The question considered here is which of 11 crystals that contain gallium has a bulk modulus of 232.7 GPa, within 7.0 GPa. The bulk modulus is calculated for one candidate at a time with PBE in VASP 6.6.1.

For each of the candidates, the mean nearest-neighbour distance is already known from previous calculations and is shown below.

| candidate | structure | mean nearest-neighbour distance (Å) |
|---|---|---|
| Ga2BAs3 | P3m1 | 2.29 |
| Sc2GaN3 | Immm | 2.19 |
| Al5Ga3Au4 | P-43m | 2.62 |
| GaSb | zinc blende | 2.69 |
| AlGaBiN | Pmm2 | 2.19 |
| AlGa3SbP3 | Amm2 | 2.42 |
| AlGaB2N4 | Pm | 1.65 |
| LiGaSe2 | R3m | 2.41 |
| Ga2InN3 | P6_3mc | 1.99 |
| Ga2CdSe4 | I-4 | 2.49 |
| GaInTe3 | P6_3/mmc | 2.86 |

Within crystals that contain gallium, earlier calculations show that a lower bulk modulus mostly accompanies a larger mean nearest-neighbour distance. Candidates are chosen with this in mind. AlGaBiN is calculated first and gives 66.1 GPa. Since the value is too low, AlGaB2N4 is calculated next, its mean nearest-neighbour distance (1.65 Å) being smaller. The result is 235.0 GPa. Its value lies within the tolerance, and this crystal is accordingly the one that was sought. The search required two runs.